## Adjusting the biaxial strain in the (010) plane to set the band gap of Si2GeSnO8 (Pm)

The aim was to find the biaxial strain in the (010) plane that brings the band gap of Si2GeSnO8 (Pm) to 3.007 eV, within a tolerance of 0.030 eV, on the basis of r2SCAN calculations carried out in VASP. Structural relaxation preceded these calculations and was done with PBE. Runs can be carried out only at -2, -1, 0, +1 and +2 %, with no intermediate settings.

The first run, at -1 %, gives 2.852 eV. As the value falls short of the target and one run alone gives no indication of direction, we tried +1 % next and obtained 2.585 eV. According to a linear estimate from the last two runs, the target is reached at about -2.2 %. At -2 %, the closest available setting, we find 3.006 eV. After three runs, the setting -2 % yields 3.006 eV, which satisfies the target of 3.007 eV.